A search of crystals that contain molybdenum for a specified maximum zone-centre phonon frequency without LO shift

Using PET-OMAD-S in UPET, the maximum zone-centre phonon frequency without LO shift is calculated for one candidate after another, in order to find which of 9 crystals that contain molybdenum reaches 664.9 cm⁻¹ within 10.0 cm⁻¹. The table below lists the volume per atom of each candidate, as obtained in earlier calculations.

```
candidate          volume per atom (Å³)
NbMo (Imm2)                       16.33
Ru2MoSi4Ge2 (Cm)                  13.99
Ti3Mo5CN7 (Cm)                     9.76
TiMoC (P3m1)                      12.27
In6MoO12 (R-3)                    12.33
WMoAs2P2 (Cm)                     15.62
Ru2Mo2CN3 (P3m1)                  10.13
MoSiGe (Pmc2_1)                   14.68
Hf2NbMoSi4 (Pmmm)                 15.91
```

The choice is guided by earlier results for crystals that contain molybdenum: where the volume per atom is larger, the maximum zone-centre phonon frequency without LO shift mostly takes a smaller value. Starting with WMoAs2P2, the calculated maximum zone-centre phonon frequency without LO shift is 427.6 cm⁻¹. Since the value is too low, a candidate with a smaller volume per atom is chosen, namely TiMoC (12.27 Å³). The calculation gives 671.6 cm⁻¹. With 671.6 cm⁻¹, TiMoC meets the target of 664.9 cm⁻¹. In total, two runs were needed.